# Matching a set mean nearest-neighbour distance among crystals of space group R3m

Among 11 crystals of space group R3m, the search looks for a mean nearest-neighbour distance of 2.5779 Å, within 0.0200 Å. Each candidate is calculated in turn with rev-vdW-DF2 in VASP.

Already available for all candidates is the mean atomic mass:

```
candidate	mean atomic mass (u)
WSeS	98.3
ZnIn2S4	60.5
Ge2SnSb2S6	63.6
Si3Ge2SnC2	46.5
ZnSiP2	38.9
Ge2SnSb2Te6	115.7
Ge2SnSb2Se6	89.2
TlSbPF	94.0
SiPbBi2	163.3
Zn2SnSb2Te6	114.4
NiPt3S4	96.5
```

The choice is guided by earlier results for crystals of space group R3m: where the mean atomic mass is higher, the mean nearest-neighbour distance is mostly larger as well.

1. Zn2SnSb2Te6 is run first and yields 2.8769 Å.
2. Too high, so next is Ge2SnSb2Se6, with its lower mean atomic mass (89.2 u). It comes out at 2.7648 Å.
3. Joining the last two results by a straight line points to a mean atomic mass of about 47.2 u. Among the rest, Si3Ge2SnC2, at 46.5 u, is closest. Its result is 2.1483 Å.
4. On a straight line through the last two points, the target lies near a mean atomic mass of 76.3 u. Ge2SnSb2S6 (63.6 u) is nearest and yields 2.6330 Å.
5. A straight line through the last two results puts the target at a mean atomic mass of about 61.7 u. Of those left, ZnIn2S4 comes nearest (60.5 u) and gives 2.4594 Å.

Outcome: no match. The results and the search rule set a window for mean atomic mass from 60.5 u to 63.6 u. No untried candidate lies in the window. The closest result was 2.6330 Å, for Ge2SnSb2S6.